This section looks for a crystal among 8 sheets that contain sulfur whose interlayer binding energy is 0.1566 J/m², within 0.0040 J/m². Candidates are calculated one after another with LDA in VASP. The table below lists the layer spacing of each candidate, taken from earlier calculations.

```
candidate                          form  layer spacing (Å)
NbSeS               parallel, Se over S              6.543
MoTeS            turned 180°, S over Te              7.136
SnS2              turned 180°, S over S              6.604
ZrSeS              parallel, Se over Zr              6.010
ZrS2                 parallel, S over S              6.199
GaInS2     turned 180°, S over a hollow              7.745
WSeS                 parallel, S over W              6.214
WS2                  parallel, S over W              6.069
```

Among sheets that contain sulfur, a larger layer spacing has mostly gone with a lower interlayer binding energy in earlier results, and the search uses this as a guide.

First in line is GaInS2, with an interlayer binding energy of 0.1445 J/m². That is too low, so a crystal with a smaller layer spacing comes next: MoTeS, with 7.136 Å. It gives 0.1036 J/m². The result for MoTeS moved away from the target, against the rule of thumb, so layer spacing is not all that counts. The search goes on. Since the value is below the target, a candidate with a smaller layer spacing is chosen: NbSeS, at 6.543 Å. Its result is 0.1555 J/m². This crystal is the one that was looked for, found after three runs.